### Formation energy across crystals that contain lithium

This entry looks for a formation energy of −0.64 eV/atom, to within 0.09 eV/atom, among 12 crystals that contain lithium, calculating one candidate at a time with PBEsol in SIESTA.

Earlier calculations already give the mean nearest-neighbour distance of every candidate, listed below.

```
candidate     structure  mean nearest-neighbour distance (Å)
Li2AlGaO4        C222_1                               1.8297
Li3Mg5             P3m1                               3.0741
CsLiS            P4/nmm                               2.8369
LiAgTe     half-Heusler                               2.8068
LiInTeSe           P3m1                               2.8540
LiAlO2             R-3m                               1.9719
LiIn              Fd-3m                               2.9533
NaLiZnS2          I-4m2                               2.5478
LiLaSnP2           Pmmm                               2.6820
LiNb4O5F         P4/mmm                               2.1463
LiCuAu             Imma                               2.6262
SrLiAl         P6_3/mmc                               3.0633
```

Guiding the choice: in earlier results for crystals that contain lithium, those with a larger mean nearest-neighbour distance mostly had a higher formation energy.

For LiNb4O5F, the first candidate, the calculated formation energy is −2.38 eV/atom.

Since this falls short, a candidate with a larger mean nearest-neighbour distance is chosen: LiInTeSe (2.8540 Å), which returns −0.68 eV/atom.

Close enough to −0.64 eV/atom. This crystal is the one, found after two runs.